Finding the biaxial strain in the (001) plane that gives ZrSi (Pnma) a target in-plane stress

Question: at which biaxial strain in the (001) plane does the in-plane stress of ZrSi (Pnma) come to 7.71 GPa, within 1.00 GPa? I answer it with PBEsol calculations in VASP. I have no settings other than -3, -1.5, +1.5 and +3 % to work with.

I begin with −1.5 % and get −5.22 GPa. Current result: too low. Because more stretching needs more tensile stress, the next setting is +3 %. It gives 8.36 GPa. This result is within the tolerance, so no further runs are needed. Interpolating between runs, I expect exactly 7.71 GPa at about +2.78 %.